12 crystals of two elements are candidates. Goal: density 6.70 g/cm³ within 0.50 g/cm³. The density of each is computed in turn with r2SCAN in VASP.

The mean atomic mass of each candidate is already known:

| candidate | structure | mean atomic mass (u) |
|---|---|---|
| AlNi | CsCl type | 43 |
| HgAs2 | I4_122 | 117 |
| InNi2 | P6_3/mmc | 77 |
| W3Si4 | I4/mmm | 95 |
| TaIr2 | P6_422 | 188 |
| TiNb7 | P2/m | 87 |
| CdCu | CsCl type | 88 |
| Rb2S3 | Cmc2_1 | 53 |
| Si3Sn | Fm-3m | 51 |
| Nb3Ga | Pm-3n | 87 |
| LaSi2 | P4_332 | 65 |
| W6C5 | C2/m | 106 |

Guide for the choice: in earlier results on crystals of two elements, those with a higher mean atomic mass mostly had a higher density.

1. The first candidate is Si3Sn, with a density of 4.70 g/cm³.
2. That is too low. Next comes a crystal with a higher mean atomic mass: LaSi2, at 65 u. It gives 4.86 g/cm³.
3. The value is too low. InNi2, with a higher mean atomic mass of 77 u, comes next and gives 9.41 g/cm³.

In total, three runs were made. The wanted mean atomic mass was expected between 65 u and 77 u, judging by the results and the rule that directed the search. The untried candidates all lie outside this range. The closest result belongs to LaSi2: 4.86 g/cm³.